Finding the biaxial strain in the (11-20) plane that gives AuSn (NiAs type) its wanted in-plane stress

The task: find the biaxial strain in the (11-20) plane that gives AuSn (NiAs type) an in-plane stress of -0.9 GPa, within 0.2 GPa. We use PBEsol in VASP. The available runs use -1.6, -0.8, +0.8 and +1.6 %, and nothing lies in between.

A first run at +1.6 % returns 1.5 GPa. The current result is too high. Since more stretching needs more tensile stress, the next run moves to +0.8 %, which gives 0.8 GPa.

From a straight line through the last two points, the target lies at about -1.14 %. The nearest setting, -0.8 %, gives -1.0 GPa. The search ends here, since the result matches -0.9 GPa within the tolerance.